Search over thickness of a film with (100) faces for a target surface energy in TiAu2 (I4/mmm)

The search described below seeks the thickness of a film with (100) faces at which TiAu2 (I4/mmm) has a surface energy of 1.910 J/m², within 0.006 J/m², with every run done with PBEsol in GPAW 26.7.0. Runs are available at 3.4, 5.1, 6.8 and 8.5 Å and at no other settings, which means the setting in question can only be one of these.

A first calculation at 8.5 Å yields 2.033 J/m². The first run sat at one end of the available settings, and its value came out too high. That left settings on one side only, so the search moved to 6.8 Å, which gave 2.029 J/m². Since the step was in the right direction yet too small, the next setting, 3.4 Å, lies further on. It gives 1.913 J/m². Since the value is within the tolerance, the search ends at this run, having used three runs in total.